Target mean nearest-neighbour distance of GaCu2Ir (Heusler) and the corresponding pressure

Calculations with PBEsol in GPAW were used to find the pressure at which GaCu2Ir (Heusler) attains a mean nearest-neighbour distance of 2.54 Å, within 0.01 Å. Only the values 0, 5, 10, 15 and 20 GPa can be sampled in the calculations.

The search was begun at 20 GPa, where 2.49 Å was obtained. Because pressure usually brings the atoms closer together, a value that is too low indicates on which side the next setting should lie. Accordingly, 15 GPa was tried, with a result of 2.50 Å. By a linear estimate, the target is reached at about −5.0 GPa. The run at the nearest setting, 0 GPa, yielded 2.56 Å. According to a straight line through the two latest results, the target lies at about 5.0 GPa. At 5 GPa, the nearest possible setting, 2.54 Å was obtained. This result is within the tolerance, so the search was concluded.